**Cohesive energy across crystals that contain gallium: a search for a target value**

We search among 11 crystals that contain gallium for one with a cohesive energy of 5.301 eV/atom within 0.080 eV/atom, computing one candidate at a time with PBEsol in VASP. We first relax all structures with r2SCAN and then run the calculations on them.

The mean atomic mass is already known for every candidate. The table lists it:

```
candidate     structure  mean atomic mass (u)
GaAgSe2           P-4m2                    84
GaAs        zinc blende                    72
Ga2S3              Imm2                    47
LiGaO2              R3m                    27
Ga2Te3             Imm2                   104
Ga2Se3             Imm2                    75
GaP            wurtzite                    50
Li3Al2GaO6           Cm                    20
GaAlN2           Pmc2_1                    31
GaAs           wurtzite                    72
GaAgO2             R-3m                    52
```

Among crystals that contain gallium, a higher mean atomic mass has mostly gone together with a lower cohesive energy in earlier results, and the search makes use of this.

1. The first candidate is GaAgSe2, and its cohesive energy comes out as 3.411 eV/atom.
2. Since the result is too low, we go to a lower mean atomic mass: Li3Al2GaO6, at 20 u, gives 5.295 eV/atom.

The result lies within the tolerance. We take this crystal as the answer and end the search.